The goal is the strain along [0001] under uniaxial stress at which SiC (wurtzite) has a transverse strain of 0.05 %, to within 0.01 %. Each run uses MACE-MPA-0+D3(BJ) in MACE. The available settings are -1, -0.5, +0.5 and +1 %. No others can be computed.

The first run, at +0.5 %, gives −0.04 %.

Current value: too low. Because a crystal that is stretched in one direction usually shrinks across it, we move to −0.5 %. Result: 0.05 %.

This meets the target, 0.05 %, within the tolerance. The search took two runs.